A strain normal to the plane of 0.8 %, within 0.2 %, was sought for BAs (zinc blende) by varying the biaxial strain in the (001) plane. All runs were performed with GFN1-xTB in tblite. Results can be obtained at -2.4, -1.2, +1.2 and +2.4 %, and at no other settings.

The first run, at +1.2 %, gave −0.7 %. The result up to this point was too low. This, together with the fact that a crystal that is stretched in a plane usually gets thinner across it, led to −1.2 % being calculated next, and 0.7 % was obtained. With this, the target was reached to within the tolerance after two runs in total.